Among 11 films that contain nitrogen, we want one whose band gap comes to 3.756 eV, within 0.080 eV. Calculations run one candidate at a time with PBE in GPAW. From earlier calculations, the mean nearest-neighbour distance is already known for every candidate:

| candidate | crystal structure | film | mean nearest-neighbour distance (Å) |
|---|---|---|---|
| HfNbCN(11-20) | R3m | 6.4 Å | 2.117 |
| YScInN3(110) | I4mm | 4.7 Å | 2.223 |
| B2PN(11-20) | R3m | 7.3 Å | 1.636 |
| HfTi4N5(001) | Immm | 22.9 Å | 2.102 |
| YAlN2(11-20) | R3m | 6.8 Å | 1.957 |
| TaNbN(100) | P4/nmm | 7.9 Å | 2.131 |
| BN(10-10) | wurtzite | 8.9 Å | 1.502 |
| HfN(110) | rock salt | 11.3 Å | 2.218 |
| WN(11-20) | WC type | 8.6 Å | 2.138 |
| InAlN2(11-20) | P3m1 | 5.0 Å | 1.918 |
| YAl3N4(11-20) | P3m1 | 8.2 Å | 1.909 |

Past results for films that contain nitrogen point the way: a larger mean nearest-neighbour distance has mostly come with a smaller band gap, and the choice follows from that. The first candidate is HfTi4N5(001), and its band gap comes out as 0.000 eV. That is too low, so a crystal with a smaller mean nearest-neighbour distance is next: B2PN(11-20), whose mean nearest-neighbour distance is 1.636 Å. It gives 0.217 eV. Below the target. BN(10-10) has a smaller mean nearest-neighbour distance, 1.502 Å, and gives 3.725 eV. That matches the target of 3.756 eV, and the search ends after three runs.